Which of 17 crystals that contain cadmium has a bulk modulus of 41 GPa, within 5 GPa? The bulk modulus is calculated for one candidate at a time with r2SCAN in the unnamed plane-wave code.

The volume per atom of each candidate is known from earlier calculations and is listed in the following table.

| candidate | structure | volume per atom (Å³) |
|---|---|---|
| BaNa2CdSb2 | Pmc2_1 | 31.44 |
| CdRe3Ge2 | P6/mmm | 17.87 |
| CdTiO3 | R3c | 11.31 |
| CdP4 | P2_1/c | 20.69 |
| YCd4PO4 | P4/mmm | 16.43 |
| In2Cd | antifluorite | 27.04 |
| CdSe | wurtzite | 28.87 |
| BaCd2Sb2 | P-3m1 | 32.78 |
| ZnCdO2 | P4/mmm | 11.57 |
| ZnCdO2 | P-4m2 | 13.86 |
| CdO | P4_2/mnm | 16.98 |
| YCd4BiO4 | P4/mmm | 18.34 |
| Cd3TeSeS | P3m1 | 29.65 |
| GaInCdSe4 | I-4 | 27.45 |
| MgCdS2 | P-3m1 | 19.16 |
| Mg2Zn3CdO6 | R3 | 12.44 |
| ZnCdAs4 | F222 | 23.37 |

In crystals that contain cadmium, as earlier results show, those with a larger volume per atom mostly have a lower bulk modulus. The search is directed accordingly.

For YCd4PO4, the first candidate, the bulk modulus comes out as 100 GPa. The result lies above the target. Moving to a larger volume per atom, we calculate ZnCdAs4 (volume per atom 23.37 Å³) and find 49 GPa. The value exceeds the target, so we turn to a larger volume per atom and calculate In2Cd (27.04 Å³), which yields 41 GPa. This value agrees with the target of 41 GPa within the tolerance, so this crystal is the one looked for.